Here is how I found the share of P replaced by N at which AlP (zinc blende) has a density of 2.76 g/cm³, to within 0.04 g/cm³. All runs were done with PBEsol in VASP 6.6.1. The settings open to us are 0, 25, 50, 75 and 100 %, and no other values can be run.

My starting point was 25 %, and the result there was 2.57 g/cm³. The value was too low. A single run says nothing about the direction, so the second run went to 75 %, where the result was 2.98 g/cm³. A straight line through the last two runs reaches the target at about 48 %, and the nearest setting available is 50 %, which gave 2.78 g/cm³. Since this lies within the tolerance, the search was complete after three runs.

Here are all the runs I just described, in the order I made them:

| share replaced (%) | density (g/cm³) |
|---|---|
| 25 | 2.57 |
| 75 | 2.98 |
| 50 | 2.78 |